Exercise: setting the mean nearest-neighbour distance of CoRuSi4 (P4/mmm) by changing the pressure

The goal is to find the pressure that brings the mean nearest-neighbour distance of CoRuSi4 (P4/mmm) to 2.3189 Å, with a tolerance of 0.0030 Å. Each run is a MACE-MPA-0 calculation in MACE. The settings you can choose from are 0, 4, 8 and 16 GPa, and nothing in between can be run.

We start at 0 GPa and get 2.3540 Å. At this point the result is too high, and pressure usually brings the atoms closer together. The search therefore continues with 8 GPa, which yields 2.3199 Å. That is close enough to the target of 2.3189 Å, and we stop after two runs.